Locating the pressure that gives AlAs (zinc blende) a chosen maximum zone-centre phonon frequency without LO shift

Target: a maximum zone-centre phonon frequency without LO shift of 357.12 cm⁻¹ for AlAs (zinc blende), within 1.00 cm⁻¹. The setting varied is pressure, and each run uses PBE in VASP. The choice of setting is confined to 0, 1, 2 and 4 GPa.

Starting at 0 GPa gives 345.96 cm⁻¹. An extreme setting was tried first and gave too low a value. The remaining options all lie on one side, so 1 GPa comes next: 351.71 cm⁻¹. Drawing a straight line through the last two results gives about 1.9 GPa, so the next run is at 2 GPa, the nearest setting. It gives 357.21 cm⁻¹. This is within the tolerance, so the search ends.